The aim is to find, among 13 crystals that contain tungsten, one with a density of 10.55 g/cm³, within 0.30 g/cm³. Candidates are calculated one by one with EAM in LAMMPS.

Each candidate's mean atomic mass, known beforehand, is given below.

```
candidate  structure  mean atomic mass (u)
W3Mo        P4_2/mmc                   162
ZrCu6W          Pmm2                    82
Co2NiW3        P-3m1                   121
Ta2W          I4/mmm                   182
NiPt2W        P4/mmm                   158
W6Mo            C2/m                   171
WMo3            Cmme                   118
ReW             Cmmm                   185
W4Mo3           Fmmm                   146
Co3Ni3WMo       P3m1                    79
TiW3            C2/m                   150
Ta2W2Mo           Cm                   165
Cu5W          P6_322                    84
```

Earlier results for crystals that contain tungsten show that those with a higher mean atomic mass mostly have a higher density. This guides the choice of candidate.

For Ta2W, the first candidate, the density comes out as 17.59 g/cm³. That is too high, so the next candidate has a lower mean atomic mass: ZrCu6W, at 82 u. It gives 10.36 g/cm³. This crystal meets the target of 10.55 g/cm³, and the search ends after two runs.